The biaxial strain in the (0001) plane is varied until the volume per atom of GaInN2 (P3m1) equals 13.31 Å³ to within 0.03 Å³. Each run is a calculation with PBE in VASP 6.6.1. Calculations are available only at the following settings: -3, -2, -1 and 0 %.

An initial calculation at 0 % yields 13.91 Å³. The present value is too high. As stretching a crystal usually gives it more volume, the appropriate next setting is −2 %. The calculation at this setting gives 13.50 Å³. Fitting a straight line to the two most recent runs gives an estimate of about −2.9 %. The nearest setting that can be used is −3 %, where the result is 13.30 Å³. The result matches the target within the tolerance, and the workflow stops after three runs.